### Search over strain along [111] under uniaxial stress for a prescribed volume per atom of Al3Co (Cu3Au type)

The aim here is to find the strain along [111] under uniaxial stress for which Al3Co (Cu3Au type) has a volume per atom of 13.15 Å³, to within 0.02 Å³. Calculations were carried out with VASP at the r2SCAN level. Runs are available at -3, -1.5, 0, +1.5 and +3 % and at no other settings.

Starting at 0 %, we obtain 13.26 Å³. The current value is too high. As stretching a crystal usually gives it more volume, the appropriate next setting is -3 %, and this yields 13.07 Å³. A straight line through the last two runs reaches the target at about -1.7 %. The nearest available setting is -1.5 %, which gives 13.16 Å³. As this falls within the tolerance, the search stops, having taken three runs in total.